# Finding a crystal with a target density among crystals that contain nitrogen

Which of 12 crystals that contain nitrogen has a density of 1.467 g/cm³, within 0.200 g/cm³? We calculate the density for one candidate at a time, with PET-MAD-S 1.6+D3(BJ) in UPET 0.3.1.

This table lists the known mean atomic mass of each candidate.

```
candidate,structure,mean atomic mass (u)
InAlN2,P4/mmm,42.45
AlB5PN5,Cm,15.17
YScN2,Cm,40.47
Al2GaBN4,Cm,23.82
YSc3Ga2N6,Pmm2,37.27
YAl2InN4,Pmm2,39.21
Ca2HN,P-3m1,23.79
H4CSN2,P2_1/c,9.51
Al2Ga3SbAs3N3,P31m,54.31
ZnSiN2,R3m,30.37
GaIn2N3,Cm,56.90
Sc4GaN5,I4/mmm,31.96
```

We can use a trend from earlier results: in crystals that contain nitrogen, a higher mean atomic mass usually comes with a higher density.

1. We start with Sc4GaN5. Its density comes out as 4.903 g/cm³.
2. The result is above the target, so we move to a lower mean atomic mass. The crystal H4CSN2, at 9.51 u, gives 1.386 g/cm³.

This crystal meets the target within the tolerance, and the search ends after two runs.